Among 8 crystals of space group P4/mmm that contain oxygen, one with a density of 6.17 g/cm³ (tolerance 0.04 g/cm³) is sought. Each candidate is calculated in turn with PBE in VASP.

Candidates with their known mean atomic mass:

| candidate | mean atomic mass (u) |
|---|---|
| CsNdTi2O6 | 47 |
| CaRuTeO2 | 60 |
| BaCaMn2O6 | 38 |
| Ba2FeNiO6 | 49 |
| Re3MoO12 | 53 |
| Sr2NbPO6 | 40 |
| TiMnPb2O6 | 61 |
| Ba2NbAsO6 | 54 |

Guide: for crystals of space group P4/mmm that contain oxygen, earlier results show a higher density mostly where the mean atomic mass is higher. For TiMnPb2O6, tried first, the density comes out at 8.43 g/cm³. Too high, hence Sr2NbPO6, with mean atomic mass 40 u, which is lower. It gives 5.09 g/cm³. A straight line through the last two results puts the target at a mean atomic mass of about 47 u. Nearest among those left is CsNdTi2O6 (47 u), which gives 6.15 g/cm³. This is the crystal sought. The search took three runs.